Search among crystals of four elements for a given effective electron mass

Target: an effective electron mass of 0.092 mₑ, within 0.020 mₑ, among 12 crystals of four elements. Calculations run one candidate at a time, with PBE+D3(BJ) in VASP. Minimum direct gap of each candidate, from earlier calculations:

```
candidate    structure  minimum direct gap (eV)
Ga2In6Se5S3         Pm                    0.561
As4Se3SI4           Pm                    1.172
AgSO3F            C2/m                    2.665
LiInPCl            R3m                    1.502
AlCuBr2Cl2          Cm                    1.592
Y2Bi2Te3Se3         Cm                    0.907
Al2B4P3N3         Amm2                    1.329
YVBr2N2            R3m                    1.224
CuBiSCl2          Cmcm                    0.681
Li2H2SeO            Pm                    2.592
Al2Tl2Se3S        P3m1                    0.628
AuBiAsBr           R3m                    0.894
```

Guide for the choice: in earlier results for crystals of four elements, minimum direct gap and effective electron mass mostly rise together, a larger minimum direct gap with a larger effective electron mass.

The first candidate is AuBiAsBr. Its effective electron mass comes out as 0.408 mₑ.

That is too high, so the next candidate should have a smaller minimum direct gap: CuBiSCl2, with 0.681 eV, which gives 0.430 mₑ.

The result for CuBiSCl2 moved away from the target, against the rule of thumb, so the minimum direct gap is not all that counts. The search goes on. Since the value is too high, Ga2In6Se5S3 is tried next for its smaller minimum direct gap of 0.561 eV. It gives 0.109 mₑ.

That matches the target of 0.092 mₑ within the tolerance. Search done after three runs.